The problem is to find which of 12 crystals that contain hafnium has an elastic constant C11 of 194.8 GPa, within 10.0 GPa. The elastic constant C11 is calculated with PET-OMat-S in UPET, for one candidate at a time.

For each candidate, the formation energy has already been calculated. The table gives these values.

```
candidate     structure  formation energy (eV/atom)
Hf3P2S3           P-62m                      -1.129
ScHfIr4           F-43m                      -0.710
HfCo4Mo           F-43m                      -0.127
HfTi3AlN3         P-6m2                      -1.489
HfTiCu2Ge2         I4mm                      -0.440
HfZn2       cubic Laves                      -0.225
Hf3NbC4            R-3m                      -0.905
HfWB               P3m1                      -0.246
HfCo          CsCl type                      -0.400
Hf4In2CN          P-3m1                      -0.897
ZrHf3Al4N8        P-3m1                      -1.208
ZrHfAlPd          F-43m                      -0.211
```

Earlier results for crystals that contain hafnium show that those with a higher formation energy mostly have a lower elastic constant C11. This guides the choice of the next candidate.

The first candidate is ZrHfAlPd. Its elastic constant C11 comes out as 112.0 GPa. The result falls short of the target. We therefore turn to HfTiCu2Ge2, whose formation energy is lower at -0.440 eV/atom, and obtain 204.1 GPa. This crystal is therefore the one sought, and the search ends here.